# Screening crystals of four elements by band gap

Our task is to find, among 9 crystals of four elements, a crystal with a band gap of 3.74 eV, within 0.10 eV. Each candidate gets its own r2SCAN calculation in VASP. The structures we start from come out of an earlier relaxation with PBE, not with the method used here. The table gives the mean atomic mass of each candidate, which we know from the start:

```
candidate   structure  mean atomic mass (u)
AlGa2AsP2        Imm2                  50.5
Rb2ScInF6       Fm-3m                  44.5
AlGaInP3         P3m1                  50.7
AlGa2InSb4        R3m                  96.0
BaCaZr2O6      P4/mmm                  45.6
Y4P2Se2S        P-42m                  67.5
ZrHf2TiN4        Pmm2                  69.0
GaIn4As4P        I4mm                  86.0
ZrNb4C2N3        R-3m                  52.9
```

Among crystals of four elements, a higher mean atomic mass mostly goes with a smaller band gap, judging by earlier results. That guides our choice here.

We try ZrNb4C2N3 first and find 0.00 eV. Since we're below the target, we try BaCaZr2O6, with its lower mean atomic mass of 45.6 u. It gives 3.75 eV. With 3.75 eV, BaCaZr2O6 meets the target of 3.74 eV, and we stop.